Goal: pick, from 8 crystals that contain bismuth, a crystal with a Fermi velocity of 12.89 ×10⁵ m/s within 0.30 ×10⁵ m/s. The Fermi velocity comes from RPBE runs in GPAW, one candidate at a time. The crystal structures come from an earlier relaxation with PBEsol. The table below lists the known mean atomic mass of each candidate.

| candidate | structure | mean atomic mass (u) |
|---|---|---|
| CuAgAuBi | P3m1 | 144.34 |
| AuBiTe2 | P3m1 | 165.29 |
| AuBiSe2 | P3m1 | 140.97 |
| InAgBi | Imm2 | 143.89 |
| CoCuAgBi | P3m1 | 109.83 |
| PbBi | rock salt | 208.09 |
| AuBiS2 | P3m1 | 117.52 |
| TlBi | CsCl type | 206.68 |

Earlier results for crystals that contain bismuth show that a higher mean atomic mass mostly goes with a higher Fermi velocity. This guides the choice of the next candidate.

The first candidate is AuBiSe2, with a Fermi velocity of 4.48 ×10⁵ m/s. The value undershoots, so we select PbBi, whose mean atomic mass of 208.09 u is higher. This gives 12.94 ×10⁵ m/s. The result lies within the tolerance, so this is the crystal we look for, found after two runs.